The aim is to find the biaxial strain in the (0001) plane that gives In2SeS (P-6m2) a band gap of 2.16 eV, to within 0.03 eV. Runs with PBE0@PBE in GPAW 26.7.0 settle the question. The structures used here come from an earlier relaxation with PBE+D3(BJ). Runs are available only at the following settings: -1.5, -0.75, 0, +0.75 and +1.5 %.

At +0.75 %, the starting point, the result is 1.70 eV.
The result falls short of the target. A second run at +1.5 % is needed to see which way to go, and it gives 1.56 eV.
Drawing a straight line through the last two results puts the target near −1.71 %. The closest setting on offer is −1.5 %, and it gives 2.14 eV.
This is close enough to 2.16 eV, so no further runs are needed.